**LiZnFe2As2 (P4mm): finding the right strain along [001] under uniaxial stress for a target mean nearest-neighbour distance**

Here's the question. At what strain along [001] under uniaxial stress does the mean nearest-neighbour distance of LiZnFe2As2 (P4mm) reach 2.4371 Å, within 0.0010 Å? We answer it with PBE calculations in the unnamed code. Runs are possible at -1, 0, +1 and +2 %. That's the full list.

Let's begin at 0 %. We get 2.4184 Å. Our value is too low. Because stretching a crystal usually moves its atoms apart, the next step is +1 %. It gives 2.4274 Å. The straight line through the last two results reaches the target near +2.1 %. So next is +2 %, the closest we have. That gives 2.4368 Å. This one is within the tolerance. So we are finished. It took three runs.